At which pressure does the mean nearest-neighbour distance of Ba2FeMoO6 (Fm-3m) reach 2.1516 Å, within 0.0010 Å? We answer this with a series of PBE calculations in VASP. Runs were possible at 0, 1.5, 3, 4.5 and 6 GPa and at no other settings, which limits the question to these points.

A first calculation at 0 GPa gives 2.1575 Å. The value so far was too high. Because pressure usually brings the atoms closer together, the next run used 1.5 GPa, which gave 2.1519 Å. That is close enough to the target of 2.1516 Å, and the search is complete after two runs.